At what biaxial strain in the (001) plane does the volume per atom of TiH (P4_2/mmc) reach 10.02 Å³, within 0.02 Å³? This is determined by calculations with MACE-MPA-0 in MACE 0.3.16. Only the settings -2.4, -1.2, 0, +1.2 and +2.4 % are available for runs.

A first run is made at 0 %. It gives 9.95 Å³. As stretching a crystal usually gives it more volume, and the present result is too low, the setting +1.2 % lies on the appropriate side. Its run gives 10.03 Å³. The result lies within the tolerance of the target value, so the search is complete after two runs.